Among 9 crystals of space group P2/m, a crystal with a lattice parameter a of 6.5886 Å, within 0.0300 Å, was sought by calculating the lattice parameter a of one candidate after another with rev-vdW-DF2 in Quantum ESPRESSO 7.5. For all candidates, the mean atomic mass is known beforehand, as shown below.

| candidate | mean atomic mass (u) |
|---|---|
| PtReSe4 | 116 |
| ZrPdSe4 | 86 |
| CdPbCl4 | 77 |
| Hf3TiS8 | 70 |
| ZrSnS4 | 56 |
| HfPdSe4 | 100 |
| Bi4Te4SO | 139 |
| WSnTe4 | 135 |
| SnPbBr4 | 108 |

Among crystals of space group P2/m, a higher mean atomic mass has in earlier results mostly gone with a larger lattice parameter a, which served as a guide in choosing the next candidate. A calculation for PtReSe4, the first candidate, yields 5.3863 Å. The value being too low, the search turns to Bi4Te4SO, which has a higher mean atomic mass (139 u). Its calculated value is 7.2339 Å. The straight line connecting the two most recent results reaches the target at a mean atomic mass of about 131 u, so WSnTe4, with 135 u, is calculated next. It gives 6.2134 Å. The search ended without a match. Taken together, the results and the rule that guided the search place the sought crystal at a mean atomic mass between 135 u and 139 u, yet none of the remaining candidates falls within that interval. The closest value obtained was that of WSnTe4, at 6.2134 Å.